To find which of 11 crystals that contain palladium reaches a density of 11.4 g/cm³ within 0.2 g/cm³, we ran vdW-DF-C09 calculations in SIESTA, one candidate at a time.

The mean atomic mass was already known for every candidate and is listed below.

| candidate | mean atomic mass (u) |
|---|---|
| NiCu2PdSn4 (P-3m1) | 95.9 |
| InPd7 (Fm-3m) | 107.5 |
| BaPd2P2 (P4/mmm) | 82.4 |
| PdPb2 (I4/mmm) | 173.6 |
| BaPd2As2 (P4/mmm) | 100.0 |
| BaPd2Bi2 (P4/mmm) | 153.6 |
| Co2NiPd (Pmm2) | 70.7 |
| PdPt (P4/mmm) | 150.8 |
| CaPd2 (cubic Laves) | 84.3 |
| Co2NiPd3Si3 (Pm) | 64.5 |
| In3Pd8Bi (P-6m2) | 117.1 |

Earlier results for crystals that contain palladium showed that those with a higher mean atomic mass mostly have a higher density. This guided the choice of candidates.

A first calculation for NiCu2PdSn4 gave 8.6 g/cm³. This was too low, so a crystal with a higher mean atomic mass came next: PdPt, whose mean atomic mass is 150.8 u. It gave 16.9 g/cm³. A straight line through the last two results put the target at a mean atomic mass of about 114.4 u. The nearest remaining candidate was In3Pd8Bi (117.1 u), which gave 11.4 g/cm³. This crystal met 11.4 g/cm³, which ended the search after three runs.